Identification of a crystal with a target volume per atom among crystals of space group P3m1

For a set of 12 crystals of space group P3m1, a candidate with a volume per atom of 21.4 Å³, within 0.6 Å³, was sought. The calculations were performed with VASP 6.6.1 and PBE, one candidate at a time. Values of the mean atomic mass, available for all candidates beforehand, are collected below.

| candidate | mean atomic mass (u) |
|---|---|
| Cd7S | 102.37 |
| Zn4BeO | 47.76 |
| Al2InN3 | 35.13 |
| BiP | 119.98 |
| Mg3CdSe2O2 | 46.91 |
| ZnBe2Te5 | 90.18 |
| LuAg3O3 | 78.08 |
| Sn4AsSe | 104.79 |
| Be3Te2S | 52.38 |
| GeSn2 | 103.35 |
| Zn3SeS2 | 56.54 |
| GaSb | 95.74 |

For crystals of space group P3m1, earlier results indicate that the volume per atom is mostly larger when the mean atomic mass is higher. This relation was applied in selecting the candidates.

The search was started with GeSn2, giving 32.4 Å³. Since the value exceeded the target, Zn3SeS2, with a lower mean atomic mass of 56.54 u, was calculated next, yielding 21.3 Å³. With 21.3 Å³, Zn3SeS2 satisfies the target of 21.4 Å³, and the search was concluded after two runs.